Biaxial strain in the (0001) plane as a means of setting the volume per atom of TaNbN2 (P-6m2)

The aim is to find the biaxial strain in the (0001) plane at which TaNbN2 (P-6m2) has a volume per atom of 10.746 Å³, to within 0.030 Å³. Calculations were carried out with MACE-MPA-0 in MACE. The setting may take the values -3.6, -2.4, -1.2 and 0 % and no others.

At 0 %, the initial calculation yields 10.911 Å³. So far the value is too high. It is known that stretching a crystal usually gives it more volume. The search therefore continues with -2.4 %, and the result is 10.549 Å³. According to a straight line through the last two values, the target should be met at roughly -1.1 %. The run at -1.2 %, the nearest setting available, gives 10.728 Å³. With 10.728 Å³ at -1.2 %, the target of 10.746 Å³ is met after three runs.